Among 13 crystals that contain gadolinium, we seek a band gap of 7.52 eV, allowing a deviation of 0.30 eV. Calculations with HSE06 in the unnamed plane-wave code proceed one candidate at a time. We take the crystal structures from relaxations carried out beforehand with PBEsol. We know the mean atomic mass of all candidates in advance, as the table below shows.

```
candidate        structure  mean atomic mass (u)
CeGdCuO4              Cmcm                 60.70
GdGaO3                C2/m                 54.99
GdLu4Y3O12              Pm                 65.79
GdY3Ga4O12              Pm                 44.74
Gd2BiN              P4/nmm                134.37
GdY3Al4O12              Pm                 36.19
GdNiSb        half-Heusler                112.57
LiGdSe2               R-3m                 80.53
La3Gd3Ga2O10          Fmm2                 66.00
GdYCuO4               Cmcm                 53.39
Gd2I2NCl             P-4m2                102.96
Gd2CuO4             I4/mmm                 63.15
GdY3Sc4O12              Pm                 39.79
```

The choice of the next candidate follows a trend seen in earlier results for crystals that contain gadolinium: a higher mean atomic mass mostly comes with a smaller band gap. The first candidate is GdYCuO4, and its band gap comes out as 0.00 eV. The value lies below the target. We therefore choose GdY3Sc4O12, with a lower mean atomic mass of 39.79 u, and obtain 6.32 eV. From a linear estimate through the last two points, the target requires a mean atomic mass near 37.21 u. The nearest remaining candidate is GdY3Al4O12, at 36.19 u, which gives 7.32 eV. This is the crystal the search looks for, and the search ends after three runs.